**Searching among sheets that contain selenium for a crystal with a set interlayer binding energy**

The task is to find, among 13 sheets that contain selenium, one with an interlayer binding energy of 0.3951 J/m² to within 0.0100 J/m². I run PBE+D3(BJ) in GPAW for one candidate after another.

The table gives the layer spacing of each candidate, taken from earlier calculations.

| candidate | form | layer spacing (Å) |
|---|---|---|
| BiSbSe3 | parallel, Se over Se | 10.46 |
| NbSeS | turned 180°, Se over S | 6.57 |
| PtSe2 | turned 180°, Se over a deeper Se | 5.30 |
| TiSeS | parallel, Se over S | 6.35 |
| GaSbSe2S | turned 180°, Se over S | 9.86 |
| InSbTeSe2 | parallel, Te over In | 9.67 |
| SnSe2 | parallel, Se over Sn | 6.23 |
| PtSeS | parallel, Se over S | 6.07 |
| Y2Te2Se | turned 180°, Te over Y | 10.10 |
| TaSe2 | parallel, Se over a hollow | 6.29 |
| GaInTeSe | parallel, Se over a hollow | 8.38 |
| NbSe2 | turned 180°, Se over Se | 6.75 |
| ScSbTeSe2 | parallel, Te over Se | 10.39 |

In earlier results for sheets that contain selenium, the interlayer binding energy mostly went down when the layer spacing went up. This guides the search. First I calculate GaInTeSe and get 0.2993 J/m². The result is below the target. Next is NbSeS, with a smaller layer spacing of 6.57 Å, which gives 0.3906 J/m². That matches the target of 0.3951 J/m² within the tolerance, and I stop after two runs.